# Screening crystals that contain ruthenium by density

I wanted to find, among 10 crystals that contain ruthenium, one with a density of 11.89 g/cm³ give or take 0.30 g/cm³. Each candidate was calculated in turn with PBEsol+D3(BJ) in GPAW 26.7.0. These are the candidates and their mean atomic mass, which I already had.

```json
[
  {"candidate": "NbRu", "structure": "P4/mmm", "mean atomic mass (u)": 97.0},
  {"candidate": "NbRu", "structure": "CsCl type", "mean atomic mass (u)": 97.0},
  {"candidate": "TaRu", "structure": "CsCl type", "mean atomic mass (u)": 141.0},
  {"candidate": "RuSi", "structure": "CsCl type", "mean atomic mass (u)": 64.6},
  {"candidate": "RuB2", "structure": "Pmmn", "mean atomic mass (u)": 40.9},
  {"candidate": "NbRu", "structure": "Cmmm", "mean atomic mass (u)": 97.0},
  {"candidate": "Ta3Ru", "structure": "Fm-3m", "mean atomic mass (u)": 161.0},
  {"candidate": "AlRu", "structure": "CsCl type", "mean atomic mass (u)": 64.0},
  {"candidate": "NbRu3", "structure": "Cu3Au type", "mean atomic mass (u)": 99.0},
  {"candidate": "TaRu", "structure": "P4/mmm", "mean atomic mass (u)": 141.0}
]
```

In earlier results for crystals that contain ruthenium, the ones with a higher mean atomic mass mostly had a higher density, which is what I used here. The first run, on NbRu (P4/mmm), gives 10.75 g/cm³. To bring the value up, NbRu3 is chosen for its higher mean atomic mass (99.0 u). Result: 11.85 g/cm³. So this crystal is the answer, after two runs.